**Selecting crystals that contain strontium by transverse speed of sound**

The transverse speed of sound of 10 crystals that contain strontium is calculated one by one with PET-OMat-S+D3(BJ) in UPET 0.3.1 until one comes to 2.41 km/s within 0.07 km/s. The candidates and their mean atomic masses, known in advance:

```
candidate      structure  mean atomic mass (u)
SrBiIO2             Cmcm                  91.1
SrH2            fluorite                  29.9
Sr2CaGa3Sn3H3         R3                  65.3
SrMgSe2             R-3m                  67.5
Cs5Sr2Bi2Sb         I4mm                 138.0
Cs5Sr2BiSb2         I4mm                 129.2
Sr4SeS3            Pm-3m                  65.7
SrCa2MgSi2        Pmc2_1                  41.4
Sr2CaGa3Si3H3         R3                  42.6
Sr3SbCl3           Pm-3m                  70.1
```

Within crystals that contain strontium, earlier data link a higher mean atomic mass with a lower transverse speed of sound in most cases. This guides the choice, and the rule is not applied beyond crystals that contain strontium.

1. First candidate: Sr4SeS3, giving 2.90 km/s.
2. The result exceeds the target. Next is SrBiIO2, whose mean atomic mass is higher at 91.1 u, and it gives 1.95 km/s.
3. By linear estimate from the last two results, the target lies near a mean atomic mass of 78.8 u. The closest remaining candidate, Sr3SbCl3 at 70.1 u, gives 2.37 km/s.

This matches the target of 2.41 km/s within the tolerance, so the crystal is the one looked for.